**Biaxial strain in the (001) plane and the volume per atom of FeNi3 (Cu3Au type)**

At which biaxial strain in the (001) plane does the volume per atom of FeNi3 (Cu3Au type) reach 11.02 Å³, within 0.01 Å³? Calculations with PBE in Quantum ESPRESSO answer this. The available settings are -1, 0, +1 and +2 %. No others can be used.

A first run at +1 % gives 11.21 Å³. The value so far is too high. It is known that stretching a crystal usually gives it more volume. The next run therefore used −1 % and gave 11.02 Å³. The value falls within the tolerance. The search took two runs in all.